PBEsol calculations in VASP, one candidate at a time, are used to find which of 10 crystals that contain copper has a mean nearest-neighbour distance of 2.4062 Å to within 0.0300 Å.

Each candidate's mean atomic mass is known in advance, as follows:

```
candidate,mean atomic mass (u)
InCu2Sb (P-6m2),90.9
Cu2HgPbSeS3 (Cm),88.8
NiCu2 (fluorite),61.9
AlCu2Mo3 (P4/mmm),73.7
InCuSO (R3m),56.6
MgCuSb (P6_3/mmc),69.9
KCuH3 (cubic perovskite),21.1
GaCuO2 (Cmc2_1),41.3
NiCu3 (P-6m2),62.3
NiCu2Sn (Pmn2_1),76.1
```

For crystals that contain copper, earlier results link mean atomic mass and mean nearest-neighbour distance: where the mean atomic mass is higher, the mean nearest-neighbour distance is mostly larger as well. This sets the order of the search.

Run 1, GaCuO2: 1.8760 Å. Too low. Cu2HgPbSeS3, whose mean atomic mass is 88.8 u, is higher in mean atomic mass and gives 2.3605 Å. Too low, so a crystal with a higher mean atomic mass is next: InCu2Sb (mean atomic mass 90.9 u). It gives 2.5825 Å. The search ended without a match. Based on the results so far and the search rule, the wanted crystal should have a mean atomic mass between 88.8 u and 90.9 u, but none of the untried candidates falls in that range. The closest result was that of Cu2HgPbSeS3, at 2.3605 Å.